To find which of 9 crystals of three elements reaches an effective electron mass of 0.930 mₑ to within 0.020 mₑ, candidates were calculated in turn using PBE as implemented in VASP.

Earlier calculations give the band gap for each candidate, as shown below.

```
candidate	structure	band gap (eV)
Zn2BrN	Pnma	2.0
Ca2Sc2O5	Ima2	3.6
Ag3AuCl4	P-43m	0.7
Al2Ga3Sb5	C2	0.3
Cd5Te2S3	I-4m2	0.4
HfSO5	Pnma	4.2
ZnGeO3	Ibam	2.3
MgZn3Se4	Pmm2	1.4
InHO2	Pmn2_1	1.7
```

In earlier results for crystals of three elements, the band gap and the effective electron mass mostly rise together, and this relation guided which candidate came next.

The initial candidate, MgZn3Se4, has a calculated effective electron mass of 0.116 mₑ. Since the value falls short of the target, the next candidate is HfSO5, whose band gap is larger at 4.2 eV. Its result is 0.937 mₑ. Its result meets the target of 0.930 mₑ within the tolerance, which identifies it as the crystal sought.